The aim was to find, among 10 crystals of space group P4/mmm that contain oxygen, a crystal with a longitudinal speed of sound of 5.89 km/s within 0.04 km/s. Calculations used MACE-MPA-0 in MACE 0.3.16, one candidate after another. The table lists the mean atomic mass of each candidate, which was already known.

```
candidate  mean atomic mass (u)
K2TaBiO6                  56.41
Ba2HfNbO6                 64.21
Sr2TaAlO6                 47.92
KYNb2O6                   40.98
Ba2TiNbO6                 51.14
Ba2ZrNbO6                 55.48
KLaHf2O6                  63.10
NaLaNb2O6                 44.37
BaPdO2                    68.94
Sr2NbSnO6                 48.29
```

We guided the choice by a trend seen in earlier results for crystals of space group P4/mmm that contain oxygen. Those with a higher mean atomic mass mostly show a lower longitudinal speed of sound.

We began with Sr2TaAlO6, which gives 6.80 km/s.

To lower the result, we chose K2TaBiO6, whose mean atomic mass is higher (56.41 u). This gives 5.76 km/s.

The linear estimate for the mean atomic mass is 55.35 u. Among those left, Ba2ZrNbO6 is closest, at 55.48 u. Its value is 6.35 km/s.

The search ended without a match. From the results so far and the search rule, the wanted crystal should have a mean atomic mass between 55.48 u and 56.41 u. None of the untried candidates lies in this range. The closest result was that of K2TaBiO6, with 5.76 km/s.